Aim: find the biaxial strain in the (0001) plane at which NbMoTeSe3 (P3m1) has a volume per atom of 24.04 Å³, within 0.05 Å³. Calculations with optB88-vdW in SIESTA 5.4.2. The calculations can be done at -1, 0, +1 and +2 % and at no other settings.

The first calculation, at +1 %, yields 23.72 Å³. With the value too low, +2 % is taken next, since stretching a crystal usually gives it more volume. Obtained: 24.07 Å³. That meets the target 24.04 Å³ within tolerance. Search stopped after two runs.